### Which pressure gives RbYS2 (R-3m) the mean nearest-neighbour distance I want

I wanted the pressure at which RbYS2 (R-3m) has a mean nearest-neighbour distance of 2.868 Å, to within 0.002 Å. To find it, I ran PET-OMAD-S in UPET. Runs are possible at 0, 0.5, 1 and 2 GPa and at no other settings.

At 2 GPa the result is 2.843 Å. The result so far is too low. Since pressure usually brings the atoms closer together, I moved to 0.5 GPa, which gives 2.867 Å. That is within the tolerance, so the search ends here.